Calculations with PBEsol, performed in VASP 6.6.1, are used to determine the biaxial strain in the (001) plane at which the volume per atom of Ni4Si3Ge (Pm) equals 11.93 Å³ to within 0.02 Å³. Calculations are available only at the following settings: -3, -2, -1 and 0 %.

The first run, at 0 %, gives 12.15 Å³. The result up to this point is too high. Given that stretching a crystal usually gives it more volume, the setting −2 % is examined next. It gives 11.94 Å³. This value satisfies the tolerance, and the search therefore ends.